Candidates for a target mean nearest-neighbour distance among crystals that contain antimony

The search covers 9 crystals that contain antimony. Target: a mean nearest-neighbour distance of 1.9501 Å, tolerance 0.0400 Å. Each candidate is calculated separately with PBEsol in VASP. Known mean atomic mass for all candidates:

<table>
<tr><th>candidate</th><th>mean atomic mass (u)</th></tr>
<tr><td>VFeSb2O6 (R3)</td><td>44.63</td></tr>
<tr><td>In2SbAs (P1)</td><td>106.58</td></tr>
<tr><td>PdSb (zinc blende)</td><td>114.09</td></tr>
<tr><td>Co2SbP (P-6m2)</td><td>67.65</td></tr>
<tr><td>In5SbAs3P (R3m)</td><td>95.16</td></tr>
<tr><td>CaSbBr (Fdd2)</td><td>80.58</td></tr>
<tr><td>Li4In2SbAs (P4/mmm)</td><td>56.76</td></tr>
<tr><td>AgSn2Bi2Sb (P-6m2)</td><td>147.50</td></tr>
<tr><td>LiFeSbO4 (Pnma)</td><td>35.51</td></tr>
</table>

Guide for crystals that contain antimony: a higher mean atomic mass mostly means a larger mean nearest-neighbour distance, according to earlier results.

Starting with AgSn2Bi2Sb, the calculated mean nearest-neighbour distance is 3.1006 Å. Since the value exceeds the target, LiFeSbO4 is chosen next for its lower mean atomic mass of 35.51 u. Result: 1.9609 Å. This crystal is the one sought. The search is complete.